For CoPd4PtSi3 (Pm), I want the share of Si replaced by Ge that puts the volume per atom at 14.86 Å³, within 0.03 Å³. The runs use PET-OMat-S in UPET 0.3.1. My calculations cover 0, 33.3, 66.7 and 100 % and nothing else.

The first run, at 66.7 %, gives 14.80 Å³.
That is too low, and from one run I cannot tell which way to go, so I make a second run at 0 %. It gives 14.05 Å³.
The last step went the wrong way, so I go to 100 % instead, which gives 14.93 Å³.
None of the available settings gives a result within the tolerance. The target of 14.86 Å³ sits between the values for 66.7 % and 100 %, which are neighbours. Of the two, 66.7 % is closer, at 14.80 Å³. Drawing a straight line between them, I estimate the target at about 82 %.